For Sc2AlGaSiO8 (Cm), we want a band gap of 3.64 eV (within 0.02 eV) and ask which biaxial strain in the (010) plane gives it. Calculations with PBEsol in the unnamed code were used to find out. The runs were limited to -1, 0, +1 and +2 %, so no other settings were available to us.

At 0 %, the result is 3.58 eV.

The result is too low. With only one point the direction is unclear, so we checked +1 % as well: 3.48 eV.

A linear estimate based on the last two runs gives about -0.6 %. We ran -1 %, as close to that as possible, and obtained 3.69 eV.

The target of 3.64 eV lies between the results for -1 % and 0 %, which are neighbouring settings, but neither result is within the tolerance. The closest one is -1 % with 3.69 eV. A straight line between the two results would reach the target at about -0.5 %.